Among 8 crystals of space group Ama2, the one with a minimum direct gap of 1.110 eV, within 0.030 eV, is sought. The minimum direct gap is calculated with HSE06 in VASP 6.6.1 for one candidate at a time. The crystal structures used here had been relaxed beforehand with r2SCAN. The mean atomic mass of each candidate is already known and is listed in the following table.

| candidate | mean atomic mass (u) |
|---|---|
| CdCu2SnTe4 | 109 |
| CdCu2SiTe4 | 97 |
| CdAg2SnS4 | 72 |
| ZnCu2GeTe4 | 97 |
| MgAg2SnS4 | 61 |
| Ag2HgSnS4 | 83 |
| ZnAg2SnS4 | 66 |
| CdCu2GeTe4 | 103 |

Earlier results for crystals of space group Ama2 show that those with a higher mean atomic mass mostly have a smaller minimum direct gap. This is used to guide the choice of candidates.

The search starts with Ag2HgSnS4, which gives 0.676 eV. A lower mean atomic mass is sought in the next candidate because the last result lies below the target. This leads to ZnAg2SnS4, with 66 u, which gives 1.154 eV. Drawing a straight line through the last two points, the target should sit near a mean atomic mass of 68 u. CdAg2SnS4 is nearest among those left, with 72 u, and comes out at 1.107 eV. This is within the tolerance around the target of 1.110 eV, so this crystal is the one sought. The search is ended after three runs.